**Search over biaxial strain in the (0001) plane for a chosen density of SnC (P6_3mc)**

At which biaxial strain in the (0001) plane does the density of SnC (P6_3mc) come to 6.55 g/cm³, within 0.02 g/cm³? The search answers this with PBEsol calculations in VASP. Calculations are available only at 0, +1.2, +2.4 and +3.6 %.

Run 1 is at 0 % and gives 6.82 g/cm³. A result that is too high calls for a change of setting. The change is chosen because stretching a crystal usually lowers its density. +2.4 % is taken next. It yields 6.56 g/cm³. This value is close enough to the target. The search is complete.